Which of these 14 crystals of space group P1 that contain oxygen has a band gap of 2.9 eV, to within 0.1 eV? To find out, we calculate the band gap for one candidate at a time, using PBE in the unnamed plane-wave code. Earlier calculations give us the mean nearest-neighbour distance of every candidate. These values are collected in the following table.

```
candidate,mean nearest-neighbour distance (Å)
ZrHfTi2N4O2,1.964
LuTaO4,1.973
In4AsPO10,1.836
YScSiGeO7,1.781
Ti3WO8,1.974
Sc2Al3CuO8,1.871
Zr2HfTiO8,1.996
NbVZnCdO7,1.831
Sn4S7O,2.404
YInSiGeO7,1.788
MnZnO2,2.004
Al3Ga2CuO8,1.863
HfW3O8,2.043
TaNbAl2N4O2,1.837
```

Among crystals of space group P1 that contain oxygen, a larger mean nearest-neighbour distance mostly goes together with a smaller band gap, as earlier results show. This gives us a useful hint for choosing the next candidate.

1. First we take YInSiGeO7, for which the band gap is 3.1 eV.
2. Since the value exceeds the target, the next candidate should have a larger mean nearest-neighbour distance. The calculation for NbVZnCdO7, whose mean nearest-neighbour distance is 1.831 Å, gives 2.9 eV.

This matches the target of 2.9 eV, so this crystal is the one we were looking for. The search took two runs.